# Finding among crystals that contain magnesium a crystal with a given band gap on the k-point mesh

Which of 10 crystals that contain magnesium has a band gap on the k-point mesh of 1.78 eV, within 0.09 eV? The band gap on the k-point mesh is calculated for one candidate at a time with PBE+U in VASP 6.6.1. Zero stands for any gap under 0.1 eV.

The table below lists the formation energy of each candidate, taken from earlier calculations.

| candidate | structure | formation energy (eV/atom) |
|---|---|---|
| Mg2V3O8 | P31c | -2.68 |
| MgCrBi2O6 | R3 | -2.05 |
| MgCoBO4 | Ccc2 | -2.32 |
| MgCo3Sn4O12 | Im-3 | -1.80 |
| EuMgGe | Pnma | -0.56 |
| Na4MgMn3F12 | Cmmm | -3.04 |
| Gd2MgPtO6 | P2_1/c | -2.89 |
| Gd2Mg2Al | Fdd2 | -0.11 |
| MgCo2O4 | spinel | -1.87 |
| Rb4Mg3MnF12 | R-3m | -3.40 |

In earlier results for crystals that contain magnesium, the band gap on the k-point mesh mostly falls as the formation energy rises, so that a higher formation energy goes with a smaller band gap on the k-point mesh. The candidates are chosen accordingly.

The first candidate is MgCoBO4, with a calculated band gap on the k-point mesh of 1.30 eV. Since the value is too low, a candidate with a lower formation energy is chosen next. This is Mg2V3O8, whose formation energy is -2.68 eV/atom, and its result is 1.79 eV. This value matches 1.78 eV within the tolerance, so this crystal is the one that was looked for.